Calculations with GFN1-xTB, performed in tblite, are used to determine the pressure at which W3MoSe8 (P-6m2) attains a minimum direct gap of 1.444 eV, within 0.020 eV. The admissible settings for a run are limited to 0, 2, 4 and 8 GPa.

The initial run is made at 0 GPa and gives 1.301 eV.

The value from the first run was too low, and that run already used an extreme setting. So the search can only go one way. 4 GPa comes next and gives 1.498 eV.

Drawing a straight line through the two latest results gives about 2.9 GPa for the target. The run is made at 2 GPa, the nearest available setting, and yields 1.410 eV.

The target value, 1.444 eV, falls between the results for 2 GPa and 4 GPa, which are neighbouring settings. Neither result lies within the tolerance, and the search therefore found no suitable setting. The setting 2 GPa comes closest, with 1.410 eV, and a linear estimate places the target near 2.8 GPa.

The table below lists each run in the sequence in which it was performed.

```
pressure (GPa)  minimum direct gap (eV)
0                                 1.301
4                                 1.498
2                                 1.410
```